This example searches among 12 crystals that contain lanthanum. The goal is a Debye temperature of 288.89 K, within 10.00 K. Each run calculates one candidate with MACE-MPA-0 in MACE 0.3.16. Each candidate's mean nearest-neighbour distance is known from earlier calculations and is shown in the table.

```
candidate    structure  mean nearest-neighbour distance (Å)
LiLa2ZnTl2       P-6m2                               3.0423
La2Te2BrCl      Pmc2_1                               3.1393
LaIn3       Cu3Au type                               3.3892
LaNi4Au          P-6m2                               2.5762
La2HfTiO7         Imma                               2.1035
La3TiAl2O9        Cmmm                               2.0599
LaBi         rock salt                               3.3377
LaP          rock salt                               3.0287
LaMg2Ge2         P-3m1                               2.8490
KLaHf2O6         Fm-3m                               2.2323
LaYAu2O4         P-3m1                               2.1154
LaCu3S3            R-3                               2.4298
```

To choose, we look at earlier results for crystals that contain lanthanum. There, a lower Debye temperature mostly goes with a larger mean nearest-neighbour distance.

Start with LaMg2Ge2. Its Debye temperature is 272.85 K. This is too low. So we pick a crystal with a smaller mean nearest-neighbour distance: LaNi4Au, with 2.5762 Å. It gives 291.05 K. This crystal is the one we were looking for.